The strain along [1-100] under uniaxial stress at which the density of TaW2MoN4 (P3m1) comes to 14.55 g/cm³, within 0.01 g/cm³, is sought. Calculations were performed with PBEsol in VASP. No settings other than -3.6, -2.4, -1.2 and 0 % were considered in the calculations.

A first run is made at 0 %. It gives 14.38 g/cm³.

The next run used −1.2 %, which gave 14.46 g/cm³. This setting was chosen on the side indicated by physics, since stretching a crystal usually lowers its density and the preceding value was too low.

A linear estimate through the last two results gives about −2.5 %. The closest available setting, −2.4 %, is used next and yields 14.55 g/cm³.

The deviation from the target is within the tolerance. The search was therefore closed.